The search covers 11 crystals of space group P-62m. The goal is an elastic constant C12 within 9 GPa of 56 GPa, computed with PET-OMAD-S in UPET for one candidate after another.

Earlier calculations give the mean nearest-neighbour distance of each candidate:

```
candidate  mean nearest-neighbour distance (Å)
Hf3Sb2S3                                 2.601
CaInGe                                   2.897
BaNaP                                    3.095
YGaSn                                    2.791
Hf3Ga2Cu4                                2.514
Mg4PCl5                                  2.492
Pt6Si2Sn                                 2.475
TiPt6Si2                                 2.470
HfMoSi                                   2.606
BaF2                                     2.647
La8Se                                    3.213
```

Earlier calculations on crystals of space group P-62m show mean nearest-neighbour distances and elastic constants C12 mostly moving in opposite directions: a larger mean nearest-neighbour distance tends to come with a lower elastic constant C12. The search relies on this.

We begin with Pt6Si2Sn. Its elastic constant C12 comes out as 264 GPa.

Since the value exceeds the target, we pick BaNaP, with a larger mean nearest-neighbour distance of 3.095 Å. Its result is 26 GPa.

The last result is below the target, so CaInGe follows, whose mean nearest-neighbour distance of 2.897 Å is smaller. It yields 38 GPa.

A straight line through the last two results puts the target at a mean nearest-neighbour distance of about 2.600 Å. Of the remaining candidates, Hf3Sb2S3 comes nearest (2.601 Å) and gives 90 GPa.

The last two results, joined by a straight line, point to a mean nearest-neighbour distance of roughly 2.795 Å. Among those left, YGaSn is closest at 2.791 Å, and its result is 61 GPa.

This meets the target: YGaSn gives 61 GPa, found after five runs.